For Li3P (P6_3/mmc), the pressure is varied until the density is 1.91 g/cm³ within 0.02 g/cm³. Each run is an LDA calculation in ABINIT. We can run at 0, 3, 6, 9 and 12 GPa, nothing in between.

At 0 GPa the result is 1.57 g/cm³. Pressure raises the density. With the current value too low, that points to 6 GPa, which gives 1.75 g/cm³. Following a straight line through the last two runs, about 11.3 GPa should hit the target. At 12 GPa, the nearest setting available, the result is 1.90 g/cm³. This is within the tolerance, so the search ends.